Goal: find the biaxial strain in the (001) plane at which the volume per atom of CaCO3 (Pnma) reaches 12.45 Å³, within 0.01 Å³. Calculations with r2SCAN in VASP are used to answer this. Runs can be done at -1.6, -0.8, 0, +0.8 and +1.6 % only.

First run at +0.8 %: 12.53 Å³. Result too high at this point. It is known that stretching a crystal usually gives it more volume. Following that, −0.8 % was tried and gave 12.45 Å³. This meets the tolerance. Search finished.